For 10 crystals of space group Fmm2 that contain germanium, the question is which one has a bulk modulus of 77 GPa within 6 GPa. Runs use PET-OMAD-S with UPET 0.3.1, one crystal at a time.

The table lists the formation energy of every candidate, taken from earlier calculations.

| candidate | formation energy (eV/atom) |
|---|---|
| Si2GeSn | 0.1696 |
| W3Si5Ge | −0.3624 |
| W2MoSi4Ge2 | −0.3427 |
| Si2Ge4SnPb | 0.1545 |
| SiGe2Sn2Pb3 | 0.2192 |
| W3Si4Ge2 | −0.2861 |
| Si2Ge2Sn3Pb | 0.1588 |
| Ge3Sn | 0.1176 |
| Si3Ge2Sn2Pb | 0.1606 |
| Si3Ge | 0.1098 |

Among crystals of space group Fmm2 that contain germanium, a higher formation energy has mostly gone with a lower bulk modulus in earlier results. The choice of the next candidate relies on this, within crystals of space group Fmm2 that contain germanium only.

The search begins with W3Si4Ge2, whose bulk modulus comes out at 205 GPa.

Above target, so a higher formation energy is needed. Ge3Sn, at 0.1176 eV/atom, gives 51 GPa.

A linear estimate through the last two points gives a formation energy of about 0.0494 eV/atom, so Si3Ge, at 0.1098 eV/atom, is next. It yields 76 GPa.

This crystal is the one that was looked for. No further candidates are checked.